We want to find the pressure at which Na2Li2SeO (R3m) has a minimum direct gap of 2.23 eV, within 0.03 eV. The runs are done with PBEsol, using VASP 6.6.1. It is worth stating the constraint explicitly: the only settings available for runs are 0, 3, 6 and 12 GPa.

A first run at 6 GPa yields 1.90 eV.

That is too low, and from one run we cannot tell which way to go. So we try 12 GPa as well, which gives 2.22 eV.

This result is within the tolerance, so the search is finished.